Finding a crystal with a set band gap among crystals of space group C2 that contain selenium

Among 11 crystals of space group C2 that contain selenium, the aim was a band gap of 2.302 eV to within 0.060 eV. Each candidate was calculated in turn with HSE06@PBE in GPAW. Structural relaxation had been done separately, with PBEsol. The table gives the mean atomic mass of each candidate, known in advance.

```
candidate     mean atomic mass (u)
AlGaAg2Se2S2                    67
ZnCdBi4Se8                     118
MgHgSnSe2S2                     81
ZnHgSnSe2S2                     87
AlIn3Hg2Se8                    100
ZnAl2Te2Se2                     76
Zn2Al3InSe8                     68
Zn5Se2S3                        58
Al3InHg2Se8                     88
ZnIn4CdSe8                      91
MgGa2Se2S2                      55
```

Earlier results for crystals of space group C2 that contain selenium showed that those with a higher mean atomic mass mostly had a smaller band gap, and this guided the choice. The search began with ZnHgSnSe2S2, at 1.753 eV. To bring the value up, we picked Zn2Al3InSe8, with a lower mean atomic mass of 68 u, and obtained 2.675 eV. A straight line through the last two results put the target at a mean atomic mass of about 76 u. Of those left, ZnAl2Te2Se2 came nearest, at 76 u, and gave 2.208 eV. The results from three runs and the search rule narrowed the mean atomic mass of the wanted crystal to between 68 u and 76 u. No untried candidate fell inside those bounds, so the search ended without a find. The closest value obtained was 2.208 eV, for ZnAl2Te2Se2.